The question was at which shear strain between [1-100] and [11-20] the mean nearest-neighbour distance of RbSn2AsBr2 (P-6m2) reached 3.1037 Å, within 0.0005 Å. I answered it with calculations using PBEsol in GPAW. Runs were possible at 0, +0.75, +1.5 and +2.25 % and at no other settings.

At +2.25 %, the first result was 3.1001 Å.

The result from the first run, made at an end setting, was too low. Because no setting existed past that end, the search could only continue in one direction, and +1.5 % gave 3.1034 Å.

That was within the tolerance of the target, so the search stopped there.